To identify a crystal with a band gap of 3.3 eV (tolerance 0.1 eV) among 10 crystals that contain tin, candidates were calculated sequentially with r2SCAN in VASP. Values of formation energy for each candidate, from earlier calculations, are listed below.

| candidate | structure | formation energy (eV/atom) |
|---|---|---|
| KSnP | P6_3mc | -0.450 |
| Si3Sn | R3m | 0.143 |
| Hf2SnO6 | Immm | -3.085 |
| BaSr2Sn4PbO12 | I4/mmm | -2.262 |
| Si3Ge11Sn2 | Pm | 0.067 |
| WSnO4 | I4_1md | -1.818 |
| SiGe4Sn8Pb3 | P3m1 | 0.148 |
| NiCuAgSn | Pmmm | 0.068 |
| SiGeSnS6 | Cc | -0.497 |
| HfSnO4 | Cm | -2.795 |

Earlier results for crystals that contain tin show that those with a higher formation energy mostly have a smaller band gap. This guides the choice of candidates.

The first candidate is Si3Ge11Sn2. Its band gap comes out as 0.0 eV. Below target. Next is HfSnO4, with a lower formation energy (-2.795 eV/atom). Result: 3.3 eV. This meets the target of 3.3 eV, so the search ends with this crystal after two runs.